**Finding the biaxial strain in the (100) plane that gives W2MoSi5Ge (Cm) a chosen volume per atom**

We want to know at which biaxial strain in the (100) plane the volume per atom of W2MoSi5Ge (Cm) comes to 14.101 Å³, allowing a deviation of 0.030 Å³. Calculations with PBEsol in GPAW give the answer. Keep in mind that the settings are fixed in advance. Only 0, +1, +2 and +3 % can be used.

The search begins with a run at 0 %, which gives 13.636 Å³. To correct a value that is too low, we use the fact that stretching a crystal usually gives it more volume. This leads to +2 %, and the run gives 14.094 Å³. Since this is close enough to 14.101 Å³, the search is complete.